# Choosing among point defects in crystals that contain zirconium by their changes in volume per atom

Problem: find a crystal among 10 point defects in crystals that contain zirconium with a change in volume per atom of −0.509 %, within 0.100 %. Method: calculate the change in volume per atom with PBE+D3(BJ) in VASP, candidate by candidate. From earlier calculations we know the distance to the site's neighbours of each candidate. These values are collected below.

```
candidate   crystal structure                                             defect  mean distance to neighbours (Å)
ZrTiSeS3                 P3m1                         As-doped, cell of 24 atoms                            2.546
ZrHf2SeS5                P3m1                          I-doped, cell of 36 atoms                            2.917
ZrSn4Se2S8               P3m1                                             25% Bi                            2.773
Zr2AlAsTe2              P-4m2                                             25% Ge                            2.782
ZrSn2Se5S                P3m1                         Bi-doped, cell of 36 atoms                            2.830
ZrSe2               CdI2 type  25% Lu, +0.75% biaxial strain in the (0001) plane                            2.753
ZrSnSe3S                   Cm                         Nb-doped, cell of 36 atoms                            2.573
ZrMoTeS3                 P3m1                          V-doped, cell of 24 atoms                            2.390
ZrHf2S6                 P-3m1                         As-doped, cell of 36 atoms                            2.684
ZrHfS4                   C2/m                         Nb-doped, cell of 36 atoms                            2.480
```

Earlier results for point defects in crystals that contain zirconium show that those with a larger distance to the site's neighbours mostly have a larger change in volume per atom. This guides the choice. The search starts with V-doped ZrMoTeS3, which gives −1.966 %. Since the value is too low, we choose Nb-doped ZrSnSe3S, whose distance to the site's neighbours is larger, at 2.573 Å. Its result is −1.422 %. The linear estimate from the last two results is a distance to the site's neighbours of about 2.880 Å. Of the crystals left, I-doped ZrHf2SeS5, at 2.917 Å, is nearest, and it gives 0.848 %. From a straight line through the two latest results, we expect the target near a distance to the site's neighbours of 2.711 Å. The nearest remaining candidate is As-doped ZrHf2S6, with 2.684 Å, which gives −0.632 %. A straight line through the last two results puts the target at a distance to the site's neighbours of about 2.703 Å. Among the remaining candidates, ZrSe2 with 25% Lu comes nearest, with 2.753 Å, and gives −0.576 %. The result for ZrSe2 with 25% Lu, −0.576 %, lies within the allowed range around −0.509 %. The search took five runs.